# A chosen minimum direct gap sought among crystals that contain gallium

Among 8 crystals that contain gallium, one with a minimum direct gap of 4.166 eV within 0.100 eV is sought. LDA calculations in SIESTA, one candidate at a time. Geometries come from a relaxation with PBEsol.

Already known mean atomic mass per candidate:

| candidate | structure | mean atomic mass (u) |
|---|---|---|
| TaGaO4 | P2/c | 52.44 |
| GaAl3N4 | R-3m | 25.84 |
| Al2GaInP4 | Cm | 45.30 |
| Al2Ga3InN6 | P3m1 | 38.50 |
| K2GaAgF6 | Fm-3m | 36.98 |
| Ga2In3P5 | Imm2 | 63.88 |
| AlGaO3 | R32 | 28.94 |
| ScGa2In3N6 | Cm | 51.08 |

Earlier results for crystals that contain gallium show that a higher mean atomic mass mostly goes with a smaller minimum direct gap. This guides the choice of candidates. Candidate 1 is Ga2In3P5, with a minimum direct gap of 0.825 eV. Since the result falls short, the next pick has a lower mean atomic mass: AlGaO3 at 28.94 u, yielding 4.108 eV. This crystal is the one looked for, and the search ends here.